The question for this entry: which of 12 crystals that contain magnesium has a maximum zone-centre phonon frequency without LO shift of 475 cm⁻¹, within 10 cm⁻¹? We calculate the maximum zone-centre phonon frequency without LO shift with PET-MAD-S 1.6 in UPET 0.3.1, one candidate at a time.

Before starting, it helps to have the mean nearest-neighbour distance of each candidate at hand. These values come from earlier calculations:

```
candidate    structure  mean nearest-neighbour distance (Å)
Mg10TlPb            C2                               3.1763
MgS             P6_3mc                               2.4512
Mg4TeSe3          P3m1                               2.6018
Ba2MgWS6         Fm-3m                               2.6007
Y2Mg3Zn5          Amm2                               2.6661
Mg5TeS4            R3m                               2.4771
Mg2Cd4Te5Se       Pmm2                               2.7766
MgCdH3F           Amm2                               1.9520
Mg3Hg2Te5        I-4m2                               2.8084
MgSn2As2          R-3m                               2.7762
Mg3BiH3          Pm-3m                               2.6681
Mg3PbF8           Cmmm                               2.1277
```

A useful guide for crystals that contain magnesium: in earlier results, a larger mean nearest-neighbour distance mostly came with a lower maximum zone-centre phonon frequency without LO shift. We choose candidates with this in mind.

First up is Mg10TlPb, with a result of 246 cm⁻¹. The result is below the target. We move to a smaller mean nearest-neighbour distance and pick Mg3Hg2Te5 (2.8084 Å), which gives 279 cm⁻¹. To bring the value up we choose a smaller mean nearest-neighbour distance: Mg4TeSe3 has 2.6018 Å and gives 321 cm⁻¹. Since we fell short, we look for a smaller mean nearest-neighbour distance. Mg5TeS4, at 2.4771 Å, gives 406 cm⁻¹. Fitting a straight line to the last two results gives an estimated mean nearest-neighbour distance of 2.3759 Å. MgS, at 2.4512 Å, is the best match left. It yields 402 cm⁻¹. This goes against our rule of thumb: MgS took us away from the target. So the mean nearest-neighbour distance is only a rough guide, and the search goes on. Since we fell short, we look for a smaller mean nearest-neighbour distance. Mg3PbF8, at 2.1277 Å, gives 469 cm⁻¹. With 469 cm⁻¹, Mg3PbF8 meets the target of 475 cm⁻¹, so we stop here after six runs.